# Adjusting shear strain between [001] and [100] to reach a target band gap in Ge2SiN4 (Imma)

This search finds the shear strain between [001] and [100] that brings the band gap of Ge2SiN4 (Imma) to 2.236 eV, with a tolerance of 0.003 eV. All runs were done with LDA in CP2K. Keep in mind that the geometries come from an earlier relaxation with PBEsol. Only the settings 0, +1.8, +3.6 and +5.4 % can be used here, so any value in between has to be judged from these runs.

Starting at 0 %, we obtain 2.244 eV. Starting from an extreme setting, the first result was too high. Settings on that side are exhausted by definition, so we move inward to +1.8 %. The result there is 2.237 eV. That result is close enough to the target, and the search ends.